Among 15 crystals that contain silicon, the aim is one with a transverse speed of sound of 1.350 km/s, give or take 0.100 km/s. The transverse speed of sound is calculated with MACE-MPA-0+D3(BJ) in MACE 0.3.16 for one candidate after another. For every candidate, the mean atomic mass is known in advance, as follows.

\begin{tabular}{lrr}
\hline
candidate & structure & mean atomic mass (u) \\
\hline
ZrSiO4 & F-43m & 30.55 \\
Lu2Si2O7 & P2\_1/m & 47.10 \\
CdAg2SiTe4 & I-42m & 108.33 \\
Mg3ZnSiGeO8 & P3m1 & 26.21 \\
MgSc2SiO6 & P-6m2 & 23.83 \\
GeSiC2 & P-4m2 & 31.18 \\
SiCO4 & F-43m & 17.35 \\
TiSiO4 & Cmmm & 23.32 \\
ZnIn6SiN8 & Pm & 55.90 \\
SiO2 & P3\_121 & 20.03 \\
SnSiO4 & F-43m & 35.13 \\
SiGe3Sn2N8 & C2 & 42.53 \\
ZrHf5Si2O16 & I-4m2 & 53.99 \\
Si2GeO6 & C2 & 24.98 \\
Mg2SiGeO6 & C2/m & 24.53 \\
\hline
\end{tabular}

Earlier results for crystals that contain silicon show that those with a higher mean atomic mass mostly have a lower transverse speed of sound, which helps guide the choice. The first candidate is SiCO4, and its transverse speed of sound comes out as 5.722 km/s. Too high, then. Next is CdAg2SiTe4, whose mean atomic mass of 108.33 u is higher, and it yields 1.351 km/s. That matches the target of 1.350 km/s, so this crystal is the one sought.